For 10 crystals of three elements, the task is to find one whose band gap equals 0.92 eV within 0.20 eV, by calculating the band gap of single candidates in GPAW 26.7.0 with HSE06@PBE. All structures were relaxed beforehand with LDA, and these geometries were kept for the present calculations.

The mean atomic mass is known for all candidates, as shown in the table.

```
candidate  structure  mean atomic mass (u)
CsBiF6           R-3                    57
Ga2CdS4          I-4                    54
NaAu3S2        Fd-3m                   113
PbSnS2        P2_1/c                    98
TaNO          P2_1/c                    70
Zn2CdTe3        P3m1                   104
HfGeO4         I-4m2                    53
AlGaO3          C2/m                    29
Ag3AuS2          R32                    97
Sr3W2O9         R-3c                    55
```

The choice of candidates is guided by earlier results for crystals of three elements, in which a higher mean atomic mass mostly goes with a smaller band gap.

CsBiF6 was calculated first and yielded 5.18 eV. Since the value was above the target, NaAu3S2 was tried next, with a higher mean atomic mass of 113 u. The result was 0.89 eV. This crystal reproduces 0.92 eV within the tolerance and is therefore the one that was looked for.